Among 11 crystals that contain germanium, we look for one with a minimum direct gap of 4.022 eV within 0.100 eV. WC calculations in Quantum ESPRESSO 7.5 handle one candidate after the other. The crystal structures come from an earlier relaxation with r2SCAN. Each candidate comes with a known mean atomic mass, listed below.

| candidate | structure | mean atomic mass (u) |
|---|---|---|
| Si3Ge5 | P3m1 | 55.93 |
| GeSnO4 | F-43m | 42.56 |
| TiGeO4 | P312 | 30.75 |
| Mg4SiGeO8 | P3m1 | 23.28 |
| GeBi2Te2S2 | Cm | 115.70 |
| Ge6Te5Se | Cm | 96.06 |
| CdGeP2 | I-42d | 61.75 |
| Cs3AuGe4 | Pmmn | 110.78 |
| ZrHfGe2O8 | P2 | 45.25 |
| Ge2Sb2S5 | Cm | 61.01 |
| GeCO4 | F-43m | 24.77 |

Earlier results for crystals that contain germanium show that those with a higher mean atomic mass mostly have a smaller minimum direct gap. This guides the choice among the candidates.

We start with Ge2Sb2S5, whose minimum direct gap comes out as 0.361 eV. Too low, so we choose Mg4SiGeO8, whose mean atomic mass is lower at 23.28 u. Its result is 3.990 eV. This is the crystal the search looks for, so the search stops.